Which of 14 crystals that contain cadmium has a density of 5.89 g/cm³ (tolerance 0.10 g/cm³)? Candidates are evaluated sequentially with PBEsol in VASP 6.6.1.

For guidance, the already known mean atomic mass of the candidates is tabulated below.

| candidate | structure | mean atomic mass (u) |
|---|---|---|
| Li2CdGe | Heusler | 50 |
| CdCu2SnSe4 | Ama2 | 84 |
| MgCdS2 | R-3m | 50 |
| LaCdCuPd | F-43m | 105 |
| MgCdS2O8 | Amm2 | 27 |
| CdHg4S5 | I-4m2 | 108 |
| Cd8Te3Se4S | P3m1 | 102 |
| Zn5Cd3S8 | P3m1 | 58 |
| V2Cd2O7 | Fd-3m | 40 |
| Cd4HgTe5 | Cm | 129 |
| K2ZnCdO3 | P2_1 | 43 |
| CdSnPN | P3m1 | 69 |
| MgCdTeSe | P3m1 | 86 |
| MgCd2Te2S | I-4m2 | 89 |

The selection is guided by earlier results for crystals that contain cadmium: in these, mean atomic mass and density mostly increase together. Starting with LaCdCuPd, the density is 8.69 g/cm³. The next candidate, V2Cd2O7, has a lower mean atomic mass of 40 u, chosen because the last result was too high. Its result is 5.96 g/cm³. The crystal therefore matches the target of 5.89 g/cm³ within tolerance, after two runs.